### Search over shear strain between [001] and [110] for the target phonon-limited hole mobility at 300 K of Mg2Si (antifluorite)

We looked for the shear strain between [001] and [110] at which the phonon-limited hole mobility at 300 K of Mg2Si (antifluorite) comes to 273 cm²/(V s), allowing a tolerance of 5 cm²/(V s). Each run used r2SCAN in VASP. The mobility also draws on other calculations: HSE06 bands from VASP, and GGA electron–phonon couplings from Quantum ESPRESSO. Calculations are available only at the following settings: 0, +1.5, +3 and +4.5 %.

The search begins at 0 %, which gives 165 cm²/(V s). The first run sat at one end of the available settings and its value came out too low. That leaves only the settings on one side, so the next run uses +3 %, which gives 241 cm²/(V s). A straight-line estimate through the last two runs lands at about +4.3 %. Since +4.5 % is the nearest available setting, that was run next, giving 270 cm²/(V s). That meets the target within the tolerance, which ends the search after three runs.

Each run discussed above appears in the table below, in the order it was performed.

```
strain (%)  hole mobility at 300 K (cm²/(V s))
0                                          165
3                                          241
4.5                                        270
```